Goal: find the biaxial strain in the (0001) plane that gives K2PtC2 (P-3m1) a volume per atom of 23.4 Å³, to within 0.1 Å³. Method: PBE in GPAW. Runs are possible only at -2, -1, 0, +1 and +2 %.

The first run is at 0 %. It gives 24.3 Å³.

So far the value is too high. Physics helps here: stretching a crystal usually gives it more volume. The next run therefore uses -1 % and gives 23.9 Å³.

Draw a straight line through the last two points. It hits the target near -2.2 %. The next run is at -2 % and gives 23.4 Å³.

This is within the tolerance. The search ends after three runs.